### Which of the crystals that contain lithium meets a target density

Among 8 crystals that contain lithium, which one reaches a density of 2.8 g/cm³, within 0.2 g/cm³? Calculations with rSCAN in GPAW go through them one at a time.

The table below gives the known mean atomic mass of each candidate.

| candidate | mean atomic mass (u) |
|---|---|
| LiCuSb (P6_3mc) | 64 |
| Li2AlAg (F-43m) | 37 |
| Li2CuHgSb2 (P3m1) | 87 |
| Li3Sb (P6_3/mmc) | 36 |
| KLiSe (P4/nmm) | 42 |
| LiGa2Rh (Heusler) | 62 |
| LiI (wurtzite) | 67 |
| LiPd2Pb (Heusler) | 107 |

Among crystals that contain lithium, a higher mean atomic mass has mostly gone with a higher density in earlier results. That is used here to pick candidates. First up is LiPd2Pb, which gives 10.6 g/cm³. Above target. Next is Li3Sb, chosen for its lower mean atomic mass (36 u), and it gives 3.0 g/cm³. That is a match, which ends the search after two runs.